### Finding the strain along [11-20] under uniaxial stress at which GeO2 (P3_121) reaches a target volume per atom

Sought: the strain along [11-20] under uniaxial stress that brings the volume per atom of GeO2 (P3_121) to 14.447 Å³, within 0.009 Å³. Each run uses PBE in Quantum ESPRESSO 7.5. The choice is limited to -0.75, 0, +0.75 and +1.5 %, since calculations are possible at these settings and at no others.

At 0 %, the first calculation gives 14.378 Å³.

It is known that stretching a crystal usually gives it more volume. Because the current value is too low, the next run used +0.75 % and obtained 14.442 Å³.

This is within the tolerance. The search is complete after two runs.